### A search among crystals of space group Pm-3m that contain oxygen for a target elastic constant C11

Among 12 crystals of space group Pm-3m that contain oxygen, one with an elastic constant C11 of 81.7 GPa within 2.0 GPa is sought. Candidates are calculated one after the other with SevenNet-0 using SevenNet 0.13.0.

Values of the formation energy, obtained in earlier calculations, are available for all candidates and are given below.

```
candidate  formation energy (eV/atom)
Eu3GaO                         -1.373
BaCa3O                         -0.943
Ba3GeO                         -1.332
Sr3InO                         -1.399
Ca3SnO                         -1.667
Ba3InO                         -1.302
Mg3ZnO4                        -2.386
Na3AuO                         -0.856
Ca3InO                         -1.517
Ba3SiO                         -1.210
Cd3SnO                         -0.199
Ca3GeO                         -1.596
```

In selecting candidates, use is made of the observation, based on earlier results for crystals of space group Pm-3m that contain oxygen, that a higher formation energy is mostly associated with a lower elastic constant C11.

The search begins with Ba3GeO, for which the calculation gives 60.1 GPa.

This value is too low, so a crystal with a lower formation energy is considered next: Ca3InO, whose formation energy is -1.517 eV/atom. It gives 82.5 GPa.

The result matches the target of 81.7 GPa within the tolerance, so this crystal is identified as the one sought.